**Adjusting the biaxial strain in its plane to reach a set film height in PtSn2Se5S (single layer)**

To establish the biaxial strain in its plane that gives PtSn2Se5S (single layer) a film height of 3.19 Å (tolerance 0.01 Å), a series of PET-MAD-S 1.6+D3(BJ) calculations was performed with UPET 0.3.1. Runs are available at 0, +1.5, +3 and +4.5 % and at no other settings.

The first calculation, at +4.5 %, gave 3.08 Å. The result at the limiting setting was too low, which left a single direction open for the search. The value obtained with +3 % was 3.12 Å.

A straight line through the last two points reaches the target at about +0.4 %. The nearest available setting is 0 %, which gave 3.19 Å. The result is within the tolerance, and no further runs were needed. In total the search took three runs.